For Hf2TiVO8 (Pmm2), a mean nearest-neighbour distance of 1.9590 Å is targeted, with a tolerance of 0.0005 Å. The pressure is varied, and each setting is calculated with PBEsol in SIESTA 5.4.2. The available runs cover the settings 0, 1.5, 3 and 4.5 GPa. No other setting can be run.

The first run, at 0 GPa, gives 1.9628 Å. The last result was too high. The correction follows from the fact that pressure usually brings the atoms closer together. The next run was made at 3 GPa. This gave 1.9558 Å. Drawing a straight line through the last two points places the target near 1.6 GPa. At 1.5 GPa, the nearest setting, the result is 1.9593 Å. The target was 1.9590 Å, and this result lies within the tolerance. The search therefore ends.

The table below lists every run described above, in the order in which it was made.

```json
[
  {"pressure (GPa)": 0, "mean nearest-neighbour distance (Å)": 1.9628},
  {"pressure (GPa)": 3, "mean nearest-neighbour distance (Å)": 1.9558},
  {"pressure (GPa)": 1.5, "mean nearest-neighbour distance (Å)": 1.9593}
]
```